Goal: the pressure at which the lattice parameter c of ZrSi2PbO8 (Pmmm) reaches 6.604 Å, within 0.006 Å. Calculations with PET-MAD-S 1.6 in UPET 0.3.1 answer this. Calculations can be run at 0, 2.5, 5, 7.5 and 10 GPa and at no other settings.

The first run, at 0 GPa, gives 6.642 Å.

So far the result is too high, and pressure usually shortens the lattice parameters. The search therefore moves to 2.5 GPa, giving 6.606 Å.

The result meets the target of 6.604 Å within tolerance, and the search is complete.